Which of these 8 crystals of space group C2/m comes to a minimum direct gap of 2.79 eV, within 0.06 eV? Each is calculated in turn with r2SCAN+D3(BJ) using the unnamed plane-wave code.

Earlier calculations give the volume per atom of each candidate:

```
candidate  volume per atom (Å³)
RuC3Br2O3                 19.29
MgSb2O6                   12.17
BiAsTe3                   32.01
GaSe                      24.71
GaTe                      30.49
GaS                       21.75
SnSeS                     24.80
Mg2V2O7                   11.91
```

Among crystals of space group C2/m, a larger volume per atom has mostly gone with a smaller minimum direct gap in earlier results, and the search uses this.

The first candidate is SnSeS, with a minimum direct gap of 1.40 eV. Too low. The next candidate should have a smaller volume per atom, so we take Mg2V2O7 (11.91 Å³). Its result is 3.06 eV. Based on a straight line through the last two values, the target lies at a volume per atom of approximately 14.01 Å³. The closest candidate not yet calculated is MgSb2O6, at 12.17 Å³, and its result is 2.16 eV. No crystal meeting the condition was found in three runs. Taken together with the guiding rule, the results narrow the wanted volume per atom to the interval between 11.91 Å³ and 12.17 Å³. The untried candidates all lie outside it, so the search ends. The closest value obtained was 3.06 eV, for Mg2V2O7.